Calculations with PBE in VASP 6.6.1, done one candidate at a time, are used to find which of 13 crystals of space group P6/mmm has a volume per atom of 17.7 Å³ within 0.6 Å³.

Each candidate's mean atomic mass, known beforehand, is given in the following table.

| candidate | mean atomic mass (u) |
|---|---|
| HfC | 95 |
| Ta3I2 | 159 |
| BeCd2S3 | 55 |
| NaWF2 | 61 |
| Mg5SnN2 | 34 |
| Mg2ZnSe2S | 51 |
| Ca4Ge3 | 54 |
| In3SbTe2 | 120 |
| Ti3Pb2O2 | 84 |
| Sc3B2N | 28 |
| Li2TaO2 | 45 |
| CdS4 | 48 |
| Au2TeS3 | 103 |

The choice is guided by earlier results for crystals of space group P6/mmm: those with a higher mean atomic mass mostly have a larger volume per atom. A first calculation, for Ta3I2, yields 38.4 Å³. Since the result exceeds the target, NaWF2 follows, its mean atomic mass being lower at 61 u. The result is 19.5 Å³. From a linear estimate the target lies near a mean atomic mass of 52 u. Among the candidates left, Mg2ZnSe2S at 51 u is closest. It returns 33.2 Å³. The result for Mg2ZnSe2S moved away from the target, against the rule of thumb, so the mean atomic mass is not all that counts. Since the result exceeds the target, Sc3B2N follows, its mean atomic mass being lower at 28 u. The result is 17.3 Å³. That value meets the target of 17.7 Å³, so this crystal is the one looked for.